The question is which biaxial strain in the (0001) plane brings the strain normal to the plane of SiC (P6_3mc) to 0.6 %, within 0.1 %. Each run uses PBE in VASP 6.6.1. Runs can be made at -3, -1.5, +1.5 and +3 % and at no other settings.

At +3 %, the result is −0.5 %.

It is known that a crystal that is stretched in a plane usually gets thinner across it. With the current value too low, the next setting is +1.5 %, giving −0.3 %.

The last step went the right way but not far enough. At −1.5 %, further on, the result is 0.3 %.

A straight line through the last two runs reaches the target at about −3.0 %. The nearest available setting, −3 %, gives 0.6 %.

This is within tolerance of the target, 0.6 %, and the search ends after four runs.